Which of these 9 crystals that contain carbon has a minimum direct gap of 6.548 eV, within 0.200 eV? We calculate the minimum direct gap one candidate at a time, using BEEF-vdW in VASP.

Candidates and their known mean atomic mass:

```
candidate            mean atomic mass (u)
CS2 (Pbcn)                             25
Al4CN2O (I-42m)                        20
CO2 (Pbcn)                             15
Mg2C (antifluorite)                    20
Ga4CN2O (I-42m)                        42
CO2 (Pnma)                             15
MgZn3C4N8 (R-3m)                       24
SiC (P3m1)                             20
Mg2ZnC3N6 (C2/m)                       20
```

Earlier results on crystals that contain carbon are used here. In that group, the minimum direct gap is mostly smaller where the mean atomic mass is higher.

Run 1 is MgZn3C4N8. The minimum direct gap comes out at 2.542 eV. Too low, so we look for a lower mean atomic mass. CO2 (Pbcn) has 15 u. It gives 6.387 eV. At 6.387 eV, CO2 (Pbcn) is close enough to 6.548 eV. The search ends after two runs.